**Search for the pressure that gives GeSn (zinc blende) the wanted lattice parameter a**

Here the question is at what pressure the lattice parameter a of GeSn (zinc blende) comes to 6.096 Å within 0.010 Å, and it is answered by PBEsol calculations run in VASP 6.6.1. At 0, 1.5, 3, 4.5 and 6 GPa, and at no other setting, runs could be performed.

The search begins at 1.5 GPa, where the result is 6.076 Å. Because pressure usually shortens the lattice parameters, a result that is too low points to 0 GPa as the next setting. That run gives 6.131 Å. For the neighbouring settings 0 GPa and 1.5 GPa, the results lie on either side of 6.096 Å, yet neither is close enough. The search therefore ends without a match. The nearest result, 6.076 Å, belongs to 1.5 GPa, and a linear estimate puts the target at about 1.0 GPa.